Screening films with (0001) faces that contain tin by net spin moment per atom

The goal is a crystal with a net spin moment per atom of 1.42 μB, within 0.02 μB. The candidates are 8 films with (0001) faces that contain tin. We compute them one after another with r2SCAN in the unnamed code. We used structures relaxed previously with PBEsol. The table gives the density of states near the Fermi level of the candidates, taken from earlier calculations.

| candidate | crystal structure | film | DOS within 0.2 eV of the Fermi level (states/eV per atom) |
|---|---|---|---|
| Mn3Fe3Sn2(0001) | – | 8 Å, Fe at the surface | 0.99 |
| Ti3Mn3Sn2(0001) | – | 8 Å, Ti at the surface | 0.80 |
| Fe6SiSn(0001) | – | 8 Å, Si at the surface | 0.86 |
| Fe6GeSn(0001) | – | 8 Å, Ge at the surface | 0.86 |
| Mn3Sn(0001) | P6_3/mmc | 4.2 Å | 0.84 |
| Mn3Ni3Sn2(0001) | – | 8 Å, Ni at the surface | 0.54 |
| Fe3Sn(0001) | P6_3/mmc | 8.5 Å | 0.81 |
| GaFe6Sn(0001) | – | 8 Å, Ga at the surface | 0.77 |

The choice of candidates follows a trend in earlier results for films with (0001) faces that contain tin. There, a higher density of states near the Fermi level mostly comes with a larger net spin moment per atom.

The first candidate is Fe6GeSn(0001). Its net spin moment per atom comes out as 1.97 μB. Since the value is above the target, we try GaFe6Sn(0001), with a lower density of states near the Fermi level of 0.77 states/eV per atom. This gives 1.97 μB. The value lies above the target, so we move to a lower density of states near the Fermi level. Mn3Ni3Sn2(0001) has 0.54 states/eV per atom and gives 1.41 μB. This lies within the tolerance, so this crystal is the one looked for.